This memo describes a search for the share of Li replaced by Na at which LiH (rock salt) has a Poisson's ratio of 0.159, with a tolerance of 0.005. The calculations use PBEsol in Quantum ESPRESSO. Calculations are available only at the following settings: 0, 25, 50, 75 and 100 %.

A first calculation at 50 % yields 0.143. This is below the target. As a single run does not show in which direction to move, a second run is made at 0 %. It gives 0.070.

The step proved to be in the wrong direction. A run at 75 %, on the opposite side, yields 0.158. This is within the tolerance of the target, and the search ends.